**Search for the pressure that yields a specified effective hole mass in ScAl2BiO6 (I-42m)**

The aim is to identify the pressure for which the effective hole mass of ScAl2BiO6 (I-42m) equals 0.78 mₑ to within 0.01 mₑ. This is addressed by calculations with CP2K 2026.2 at the LDA level. Prior to these calculations, all structures had been relaxed with PBEsol. Runs can be carried out at 0, 4, 8 and 16 GPa and at no other settings.

The initial run is performed at 4 GPa and gives 0.92 mₑ. This value is too high. Since a single run does not show in which direction the setting must be changed, a second calculation is performed at 16 GPa, which gives 0.78 mₑ. This is within the tolerance of the target, 0.78 mₑ, and the search was ended after two runs.